**Crystals of space group R3 screened for a target shear modulus**

The task is to find, among 13 crystals of space group R3, one whose shear modulus equals 110.83 GPa within 2.00 GPa. Calculations with rigid-ion Morse in LAMMPS 22 Jul 2025 are done one candidate at a time.

The table below gives the mean nearest-neighbour distance of each candidate, taken from earlier calculations.

| candidate | mean nearest-neighbour distance (Å) |
|---|---|
| Mg2ZrSiO6 | 1.905 |
| CrFe3O6 | 1.916 |
| ZrTiMn2O6 | 2.004 |
| CaZn5O6 | 1.981 |
| Ti2ZnNiO6 | 1.923 |
| Mg2Zn2Ge3SnO12 | 1.906 |
| Mg4SiGeSn2O12 | 1.919 |
| CrCuSn2O6 | 1.992 |
| ZrTiCoNiO6 | 1.986 |
| Mg2TiSnO6 | 1.976 |
| MgZnGe2O6 | 1.876 |
| ScAl3O6 | 1.848 |
| ZrZn2GeO6 | 1.942 |

The choice is guided by a trend. For crystals of space group R3, those with a larger mean nearest-neighbour distance mostly show a lower shear modulus.

The search starts with Mg4SiGeSn2O12, which gives 99.93 GPa. Too low. We move to a smaller mean nearest-neighbour distance and select Mg2ZrSiO6, with 1.905 Å. There the value is 74.04 GPa. The result for Mg2ZrSiO6 moved away from the target, against the rule of thumb. The mean nearest-neighbour distance is not all that counts. The search continues. Since the result was below the target, we moved to a smaller mean nearest-neighbour distance and took ScAl3O6 (1.848 Å), which gave 111.82 GPa. With this result the target is met. The search ends here.